At what biaxial strain in the (001) plane is the volume per atom of HfNbN2 (Cm) equal to 11.424 Å³, within 0.020 Å³? We answer with PET-MAD-S 1.6 runs in UPET. We may compute the crystal at -1, 0, +1 and +2 % and at no other setting.

The first run, at 0 %, gives 11.268 Å³. With the value too low and given that stretching a crystal usually gives it more volume, the search moves to +1 %. Result: 11.430 Å³. Close enough to 11.424 Å³, within the tolerance. Done. Between the runs, an interpolation puts exactly 11.424 Å³ at about +0.96 %.